Target band gap of PbTiO3 (P4mm): determination of the pressure

At which pressure does the band gap of PbTiO3 (P4mm) reach 1.582 eV, within 0.008 eV? Calculations with PBEsol in SIESTA 5.4.2 answer this. The accessible settings are limited to 0, 2.5, 5, 7.5 and 10 GPa.

First run: 0 GPa, with 1.675 eV. The first run used an extreme setting and gave a value that is too high, which leaves settings on one side only. The next is 2.5 GPa, giving 1.629 eV.

A linear estimate from the last two runs puts the target near 5.1 GPa. The closest setting available is 5 GPa, which gives 1.586 eV. The target 1.582 eV is met within the tolerance, which ends the search after three runs.